Target: a net spin moment per atom of 0.407 μB, within 0.020 μB, among 8 crystals that contain carbon. Each candidate is calculated in turn with LDA in GPAW. Prior to these calculations, all structures had been relaxed with PBE.

Values of density of states near the Fermi level from earlier calculations are given for each candidate in the table below.

| candidate | structure | DOS within 0.2 eV of the Fermi level (states/eV per atom) |
|---|---|---|
| CrMoC2 | R-3m | 0.7 |
| Ta2NbV2CrC4 | Pm | 0.6 |
| TaCrC2 | R-3m | 0.7 |
| TaRuC2 | P4/mmm | 0.8 |
| CoAuC2 | Amm2 | 1.0 |
| Co3SnC | Pm-3m | 1.0 |
| ScMn5Sn2C2 | I4/mmm | 1.3 |
| NbCrC2 | R-3m | 0.8 |

Earlier results for crystals that contain carbon show that those with a higher density of states near the Fermi level mostly have a larger net spin moment per atom. This was used to guide the choice. For ScMn5Sn2C2, taken first, the net spin moment per atom is 0.970 μB. Above target, so the next candidate has a lower density of states near the Fermi level: TaRuC2 at 0.8 states/eV per atom, giving 0.000 μB. The result is too low, so a crystal with a higher density of states near the Fermi level is taken next: CoAuC2, with 1.0 states/eV per atom. It gives 0.406 μB. The crystal sought has been found.